An elastic constant C11 of 91 GPa, within 20 GPa, is the target for a search among 12 crystals that contain nitrogen. Each candidate is calculated in turn with MACE-MPA-0 in MACE.

The formation energy of each candidate is known from earlier calculations and is listed below.

```
candidate    structure  formation energy (eV/atom)
Al3In3As2N4       P3m1                      -0.284
Zr3HfN4          Pm-3m                      -1.759
In3SbN2          I-4m2                       0.168
AlIn4N5           R-3m                       0.029
Ti3CN2           P-3m1                      -1.506
YAlInN3           P3m1                      -0.743
Cs2Zn3SN2       P6/mmm                      -0.099
Zr3HfCr2N6       P-3m1                      -1.003
La3AlN           Pm-3m                      -0.793
TaNbCN             P-6                      -0.565
TiAlN2          P4/mmm                      -1.338
Hf2TiC2N         P-3m1                      -1.262
```

Among crystals that contain nitrogen, a higher formation energy has mostly gone with a lower elastic constant C11 in earlier results. The choice of candidate is guided by this. A value of 114 GPa is calculated for the first candidate, La3AlN. With the result too high, TaNbCN is calculated next, as its formation energy of -0.565 eV/atom is higher. The value obtained is 341 GPa. Contrary to the rule of thumb, the value for TaNbCN lies further from the target. The formation energy is therefore not the only factor, and the search goes on. A higher formation energy is sought because the last value is too high. The candidate In3SbN2 (0.168 eV/atom) is taken and gives 87 GPa. The crystal sought is thereby found, and no further candidates are examined.